Finding the biaxial strain in the (001) plane at which the band gap of Al3GaIn2P2N4 (P1) is 1.180 eV, within 0.040 eV, took several PBE calculations in Quantum ESPRESSO 7.5, which I describe below. Runs are possible only at 0, +1.2, +2.4 and +3.6 %, so that is the set of settings to choose from.

At 0 %, the first calculation came out at 1.371 eV. Because the run at the end of the range already gave too high a value, the remaining candidates all lay on one side of it. Of those, +1.2 % was next, and it gave 1.261 eV.

A linear estimate from the last two runs gives roughly +2.1 %, and since +2.4 % is the nearest available setting, I ran that and obtained 1.079 eV. The search ended without a match. The target of 1.180 eV lies between the results for the neighbouring settings +1.2 % and +2.4 %, but neither comes within the tolerance. +1.2 % is the closer one, giving 1.261 eV. Interpolating linearly between the two, the target would be reached at about +1.7 %.